### Finding the pressure that sets the lattice parameter c of Ba2CuSe3 (P-6)

At which pressure does the lattice parameter c of Ba2CuSe3 (P-6) reach 4.4825 Å, within 0.0300 Å? Calculations with PBEsol in the unnamed code answer this. We can run the calculation at 0, 1.5, 3 and 4.5 GPa only.

Start at 0 GPa. The result is 4.8585 Å. So far the value is too high. Since pressure usually shortens the lattice parameters, we move to 1.5 GPa. The result is 4.7102 Å. A straight line through the last two runs reaches the target at about 3.8 GPa. The nearest available setting is 4.5 GPa. It gives 4.4253 Å. The target lies between the results at 1.5 GPa and 4.5 GPa. So the next run is at 3 GPa, between them. It gives 4.5704 Å. No available setting hits 4.4825 Å. It lies between the results for 3 GPa and 4.5 GPa, and both are outside the tolerance. The best is 4.5 GPa, with 4.4253 Å. A straight line between the two results gives about 3.9 GPa.